The question addressed is which pressure brings the lattice parameter a of ScAl2GaN4 (P-42m) to 4.48 Å, within 0.01 Å. Answers are obtained from PBE calculations carried out in GPAW. Within this study, a crystal can be evaluated at 0, 5, 10 and 15 GPa only.

Starting at 0 GPa, one obtains 4.56 Å.

The result up to this point is too high. Given that pressure usually shortens the lattice parameters, the setting 5 GPa is examined next. It gives 4.52 Å.

A linear estimate from the last two runs places the target near 10.0 GPa. The closest setting available is 10 GPa, which yields 4.48 Å.

This agrees with the target of 4.48 Å within the tolerance, and the search ends after three runs.